The task is to find, among 12 crystals of two elements, one whose band gap equals 2.46 eV within 0.10 eV. Calculations with PBEsol+D3(BJ) in the unnamed code are done one candidate at a time. The table gives the mean atomic mass of each candidate. These values are known in advance.

```
candidate     structure  mean atomic mass (u)
Li2O       antifluorite                    10
Li2S       antifluorite                    15
Li2Te      antifluorite                    47
PbS                 R3m                   120
In3Se              P4mm                   106
HfS2          CdI2 type                    81
NbC           rock salt                    52
NiAl          CsCl type                    43
CoF2             rutile                    32
TeO2         P2_12_12_1                    53
Li2Se      antifluorite                    31
In3Sb        Cu3Au type                   117
```

The choice is guided by a trend. For crystals of two elements, those with a higher mean atomic mass mostly show a smaller band gap.

The search starts with Li2O, which gives 4.98 eV. Too high. We move to a higher mean atomic mass and select TeO2, with 53 u. There the value is 2.90 eV. The value is too high. A higher mean atomic mass is called for, so In3Se comes next (106 u). The result is 0.00 eV. The result lies below the target. We therefore turn to a crystal with a lower mean atomic mass: HfS2, at 81 u. Its value is 0.45 eV. The search ends here without a match. The results so far, together with the rule that guided the search, place the wanted crystal at a mean atomic mass between 53 u and 81 u. None of the untried candidates lies in that range. The closest result was that of TeO2, at 2.90 eV.